**Crystals of space group P3m1: screening by minimum direct gap**

The minimum direct gap of 14 crystals of space group P3m1 is calculated one by one with LDA in VASP 6.6.1 until one comes to 2.616 eV within 0.100 eV. All crystal structures are those relaxed with r2SCAN before the present runs.

Known values of mean atomic mass for all candidates:

| candidate | mean atomic mass (u) |
|---|---|
| SiGeSn4O8 | 50.25 |
| HgGeS | 101.76 |
| ZrSiC2 | 35.83 |
| Al2SbP | 51.67 |
| MgCdTe2 | 97.98 |
| Al3Ga2InN6 | 34.94 |
| Zn4SiGeO8 | 35.02 |
| Zn3HgS4 | 65.62 |
| B3AsP2 | 28.22 |
| ZnCd7Se8 | 92.75 |
| Al3Ga2InAs6 | 65.40 |
| Al3Ga2InP6 | 43.42 |
| Sc3Ga2InN6 | 39.43 |
| ScAlN2 | 24.99 |

Earlier results for crystals of space group P3m1 show that those with a higher mean atomic mass mostly have a smaller minimum direct gap. This trend guides the choice of candidates, and it applies only to crystals of space group P3m1.

The search begins with MgCdTe2, whose minimum direct gap comes out at 1.125 eV. Below target, so a lower mean atomic mass is needed. SiGeSn4O8, at 50.25 u, gives 1.503 eV. Too low: the search moves to a lower mean atomic mass, choosing ScAlN2 (24.99 u). The result is 2.712 eV. ScAlN2 meets the target with 2.712 eV, after three runs.